Goal: find the biaxial strain in its plane at which ReWSe4 (single layer) has a mean nearest-neighbour distance of 2.513 Å (±0.001 Å). All runs used PBEsol in VASP. Runs are only available at 0, +1.2, +2.4 and +3.6 %.

Starting at +2.4 %: 2.521 Å.

So far the result is too high. Because stretching a crystal usually moves its atoms apart, the setting moves to +1.2 %, which gives 2.516 Å.

A straight line through the last two runs reaches the target at about +0.5 %. The nearest available setting is 0 %, which gives 2.511 Å.

There is no setting that hits 2.513 Å. It falls between the results of the adjacent settings 0 % and +1.2 %, both outside the tolerance. Closest: 0 %, with 2.511 Å. By linear interpolation the target corresponds to about +0.5 %.